Calculations with LDA, performed in FLEUR, are used to find the thickness of a film with (001) faces at which WSi2 (I4/mmm) has a density of states near the Fermi level of 1.1 states/eV per atom, allowing a deviation of 0.1 states/eV per atom. The crystal structures were relaxed beforehand with a different method, PBEsol. Calculations are available only at the settings 3.9, 7.8, 11.7 and 15.6 Å.

The first run, at 7.8 Å, gives 0.6 states/eV per atom. The first result falls short of the target. To learn which way the value changes, a second run is made at 11.7 Å, and it yields 0.5 states/eV per atom.

Because the last step increased the distance to the target, the direction is reversed, and the run at 3.9 Å gives 1.1 states/eV per atom. The result falls within the tolerance, which ends the search after three runs.